The question here is which share of Si replaced by Ge gives Si (C2/m) a density of 4.432 g/cm³, to within 0.100 g/cm³. Calculations with r2SCAN, run in VASP, are used to answer it. The possible settings for a run are limited to 0, 37.5, 62.5, 75 and 100 %, so the answer has to be found among these values.

At 100 %, the starting point, the calculation gives 5.073 g/cm³.

The value obtained at the extreme setting used first is too high. This leaves only the settings on one side to be examined, beginning with 62.5 %, for which the calculation gives 4.118 g/cm³.

A linear estimate from the last two points puts the target near 75 %, so the run is made at 75 %, the closest setting available, and gives 4.443 g/cm³.

That is within the tolerance, and no further run is needed.